# Search for the thickness of a film with (11-20) faces that sets the work function of InAg3 (P-6m2)

For InAg3 (P-6m2), the thickness of a film with (11-20) faces is sought at which the work function equals 4.314 eV to within 0.010 eV. Each run uses PBE in VASP 6.6.1. The available settings are limited to 4.6, 6.1, 7.7 and 9.2 Å.

At 7.7 Å, the first run yields 4.050 eV. Being below the target, this result alone does not show which way to move. A run at 9.2 Å gives 4.048 eV. The last step went in the wrong direction, so the next run is at 6.1 Å, on the other side. It gives 4.136 eV. The value moved toward the target without reaching it. A run further on, at 4.6 Å, gives 4.313 eV. With this result inside the tolerance, the search is complete after four runs.